We search 9 films that contain boron for one with an ionisation energy of 6.45 eV, within 0.06 eV, and calculate the ionisation energy with PBEsol in VASP 6.6.1 for one candidate at a time.

The table shows the mean nearest-neighbour distance of every candidate, taken from earlier calculations.

\begin{tabular}{lrrr}
\hline
candidate & crystal structure & film & mean nearest-neighbour distance (Å) \\
\hline
AlB2N3(11-20) & P3m1 & 8.2 Å & 1.563 \\
InBSb2(11-20) & P3m1 & 4.0 Å & 2.349 \\
BSbO4(100) & I-4 & 9.6 Å & 1.529 \\
BAs(110) & zinc blende & 22.0 Å & 2.054 \\
AlGaB2N4(010) & Cm & 7.1 Å & 1.606 \\
LiBO2(010) & P2\_1/c & 10.9 Å & 1.492 \\
AlBPN(010) & Cm & 6.1 Å & 1.714 \\
BC2N(110) & P222\_1 & 12.8 Å & 1.504 \\
B3P2N(100) & Imm2 & 6.0 Å & 1.638 \\
\hline
\end{tabular}

Among films that contain boron, a larger mean nearest-neighbour distance mostly goes with a lower ionisation energy, according to earlier results. The search uses this to pick candidates.

Our first calculation, for AlGaB2N4(010), yields an ionisation energy of 5.31 eV.

We are below the target and move to a smaller mean nearest-neighbour distance: LiBO2(010), at 1.492 Å, yields 6.44 eV.

With this result the crystal matches 6.45 eV, and the search stops after two runs.